RbI (rock salt): finding the share of Rb replaced by Li that gives the wanted shear modulus

The task is to find the share of Rb replaced by Li that brings the shear modulus of RbI (rock salt) to 14.72 GPa, within 0.50 GPa. Calculations with PET-OMAD-S in UPET 0.3.1 answer it. We restrict the search to 0, 25, 75 and 100 %, since the setup allows runs at these settings only.

We start at 25 % and get 5.75 GPa. Since the value is too low and one point gives no direction, we make a second run at 100 %. It yields 14.98 GPa.

The value is close enough to 14.72 GPa, so no further runs follow. We interpolate between the runs and find that 14.72 GPa exactly corresponds to about 97.9 %.